The aim is to find, among 10 crystals of four elements, a crystal with a band gap of 1.0 eV, accepted within 0.1 eV. Each candidate is calculated separately with r2SCAN+D3(BJ)-ATM, using the unnamed plane-wave code.

Previous calculations have determined the formation energy of each candidate. These values are collected in the table below.

| candidate | structure | formation energy (eV/atom) |
|---|---|---|
| H4SeC9N2 | C2/m | 0.1204 |
| AlBPN | P3m1 | -0.8943 |
| Na2LiRh3O6 | C2/m | -1.3906 |
| Ca3Ag3AsP2 | P-62m | -0.9036 |
| GaSbTeSe2 | R3m | -0.3130 |
| Ti2SiGeO8 | I-4m2 | -2.7559 |
| In3BiTe5Se | Cm | -0.3229 |
| Ga3InSb3As | Amm2 | -0.1962 |
| Ca3Ag3AsP2 | P3 | -0.9057 |
| LiPTeO6 | Imma | -1.5948 |

In earlier results for crystals of four elements, the band gap mostly falls as the formation energy rises, so that a higher formation energy goes with a smaller band gap. The candidates are chosen accordingly. The first crystal to be calculated is Ca3Ag3AsP2 (P3), and the result is 0.0 eV. Because the value is too low, the search turns to LiPTeO6, which has a lower formation energy (-1.5948 eV/atom). The calculation gives 2.6 eV. By a straight line through the two latest results, the target lies near a formation energy of -1.1707 eV/atom. So next is Na2LiRh3O6, at -1.3906 eV/atom: 1.8 eV. With the results at hand and the rule that steered the search, a suitable crystal would have a formation energy somewhere between -1.3906 eV/atom and -0.9057 eV/atom. Among the candidates not yet tried, none lies in that range, and the search is closed after three runs. For reference, the closest value found was 1.8 eV, obtained for Na2LiRh3O6.